**Finding the biaxial strain in the (001) plane that gives Ge (diamond) the in-plane stress I want**

Which biaxial strain in the (001) plane brings the in-plane stress of Ge (diamond) to 1.4 GPa, within 0.3 GPa, can be answered with Tersoff calculations in LAMMPS, and that is what was done here. Only -2, -1, +1 and +2 % are available as settings for the runs.

The search begins at -1 %, which gives -1.6 GPa. At this point the result is too low. We know that more stretching needs more tensile stress, so the search moves to +2 %, and that run gives 2.9 GPa. Following a linear estimate based on the last two runs, the target lies near +1.0 %. The nearest available choice, +1 %, gives 1.5 GPa. That is within the tolerance of the target, so the search stops here.

Putting the runs together in the order they were made gives the following table.

```
strain (%)	in-plane stress (GPa)
-1	-1.6
2	2.9
1	1.5
```